Which biaxial strain in the (001) plane brings K2Zn6O7 (P4_2/mnm) to the target band gap?

We want the biaxial strain in the (001) plane that brings the band gap of K2Zn6O7 (P4_2/mnm) to 0.830 eV, allowing 0.005 eV either way. Calculations with PBEsol in VASP 6.6.1 settle this. The workflow supports runs at -2.4, -1.6, -0.8 and 0 % and at no other settings.

We start at 0 %, which gives 0.796 eV. A first run at the outermost setting gave a value that was too low. The only way to go from there is toward the other end, so we tried −0.8 % next and got 0.832 eV. That falls within the tolerance, which finishes the search after two runs. If we interpolate between the runs, the value of exactly 0.830 eV lies at about −0.756 %.